Let us ask at what biaxial strain in the (0001) plane the in-plane stress of GaInAs2 (R3m) equals -1.2 GPa, allowing a tolerance of 0.3 GPa. The answer comes from calculations with PBEsol, made in GPAW 26.7.0. We are restricted to the settings -2, -1, +1 and +2 %, since these are the only ones for which calculations can be run.

Starting at +2 %, we find 2.4 GPa. It helps here to recall that more stretching needs more tensile stress. The value obtained so far is too high, so the next run uses -1 %, on the side this indicates, and yields -1.3 GPa. That is within the tolerance, and the search stops here. For completeness, interpolation between the runs gives about -0.92 % for exactly -1.2 GPa.